Volume per atom of ScInO3 (R32) as a function of strain along [11-20] under uniaxial stress

Search log for ScInO3 (R32): which strain along [11-20] under uniaxial stress gives a volume per atom of 12.27 Å³, with a tolerance of 0.01 Å³? Each point is a PBEsol calculation in VASP. Only -0.8, 0, +0.8 and +1.6 % are available as settings for the runs.

A first run is made at 0 % and gives 12.21 Å³. Current result is too low, and stretching a crystal usually gives it more volume. That points to +1.6 %, which comes out at 12.27 Å³. This meets the tolerance. Search finished.